# Screening crystals of space group P4/nmm that contain nitrogen for a given density

Among 14 crystals of space group P4/nmm that contain nitrogen, I looked for one with a density of 5.0 g/cm³ (within 0.3 g/cm³), calculating candidates one by one with MACE-MPA-0 in MACE.

Below, the candidates are listed with their mean atomic mass, known in advance.

| candidate | mean atomic mass (u) |
|---|---|
| Lu2BiN | 143.23 |
| ScTiN2 | 30.21 |
| RuWN | 99.64 |
| TiVN | 37.61 |
| ZrNbCN | 52.54 |
| ZrHfN2 | 74.43 |
| CaNiBN | 30.90 |
| LuN | 94.49 |
| TiTaN | 80.94 |
| AlNiBN | 27.62 |
| CrWN | 83.28 |
| TaNbN | 95.95 |
| Nb2CN | 52.96 |
| HfMoN2 | 75.61 |

For crystals of space group P4/nmm that contain nitrogen, previous results indicate that the mean atomic mass and the density tend to rise together: where the mean atomic mass is higher, the density is mostly higher as well. This informs the order of candidates. The first candidate is CrWN, with a calculated density of 12.7 g/cm³. Since the result is above the target, I chose a crystal with a lower mean atomic mass, namely AlNiBN (27.62 u), which gave 5.0 g/cm³. The result agrees with 5.0 g/cm³, which identifies this crystal as the one sought.